The aim is the biaxial strain in the (001) plane that brings the strain normal to the plane of Al2In3As5 (Cm) to -0.6 % within 0.1 %. The calculations use r2SCAN in VASP 6.6.1. Calculations are available only at -1.5, -0.75, +0.75 and +1.5 %.

At +1.5 %, the first calculation yields -1.3 %. It is known that a crystal that is stretched in a plane usually gets thinner across it. As the result was too low, the search moved to +0.75 % and obtained -0.6 %. The run at +0.75 % gives -0.6 %, which meets the target of -0.6 %. The search took two runs.